Finding the pressure that gives HgCdSe2 (P-4m2) the lattice parameter a we want

Here we're looking for the pressure that gives HgCdSe2 (P-4m2) a lattice parameter a of 4.2823 Å, within 0.0050 Å. The calculations are done with PBEsol in CP2K. Keep in mind that the choices are 0, 1, 2, 3 and 4 GPa. We can't do a run at any other setting.

Our first run is at 1 GPa, and it comes out at 4.3297 Å.

We know that pressure usually shortens the lattice parameters. With the current value too high, the sensible next step is 2 GPa, and that gives 4.3053 Å.

The linear estimate from the last two runs puts the target at about 2.9 GPa. At 3 GPa, the nearest option, we get 4.2835 Å.

This is close enough to 4.2823 Å, within the tolerance, so the search is done after three runs.